We seek, among 10 films with (001) faces, a crystal with a band gap of 3.69 eV to within 0.10 eV. Each candidate is calculated in turn with PW91, using SIESTA 5.4.2.

As a starting point, the following table lists the mean nearest-neighbour distance for each candidate, as known from earlier calculations.

\begin{tabular}{lrrr}
\hline
candidate & crystal structure & film & mean nearest-neighbour distance (Å) \\
\hline
Cu(001) & fcc & 8.9 Å & 2.53 \\
LuScO3(001) & – & 12 Å, O at the surface & 2.11 \\
TiO2(001) & P4\_2/mnm & 4.4 Å & 1.88 \\
Lu2Sc2SeO5(001) & – & 12 Å, Se at the surface & 2.19 \\
NiSi(001) & P2\_13 & 4.5 Å & 2.31 \\
MgO(001) & rock salt & 6.3 Å & 2.12 \\
Sc3Cu2Ag4(001) & – & 14 Å, Cu at the surface & 2.82 \\
ZnS2(001) & Pa-3 & 6.0 Å & 2.23 \\
BaO2(001) & I4/mmm & 3.5 Å & 1.97 \\
GaN(001) & – & 8 Å, Ga at the surface & 2.11 \\
\hline
\end{tabular}

Earlier results for films with (001) faces show that those with a larger mean nearest-neighbour distance mostly have a smaller band gap. This guides the choice among the candidates. A first calculation, for LuScO3(001), gives 3.87 eV. Being too high, this points towards a larger mean nearest-neighbour distance. The candidate Lu2Sc2SeO5(001), with a mean nearest-neighbour distance of 2.19 Å, gives 0.44 eV. To raise the result, a crystal with a smaller mean nearest-neighbour distance is chosen, namely MgO(001) at 2.12 Å, and it yields 3.66 eV. This meets the target 3.69 eV within the tolerance, and the search among the crystals concludes after three runs.